Which value of the biaxial strain in the (100) plane brings ZrHf3Se3S5 (Cm) to the wanted volume per atom

To see where the volume per atom of ZrHf3Se3S5 (Cm) comes to 22.96 Å³ within 0.04 Å³, I varied the biaxial strain in the (100) plane and calculated each case with PBE+D3(BJ) in the unnamed plane-wave code. Of all the settings, only -1, -0.5, 0, +0.5 and +1 % are open to me for runs.

I started at 0 % and got 22.78 Å³. The value so far was too low. Since stretching a crystal usually gives it more volume, I knew which side to go to, and the next run at +1 % gave 23.15 Å³.

The last two runs, joined by a straight line, point to about +0.49 %. I went with +0.5 %, the closest I could do, which gave 22.97 Å³. This is close enough to 22.96 Å³, and the search ended with that run.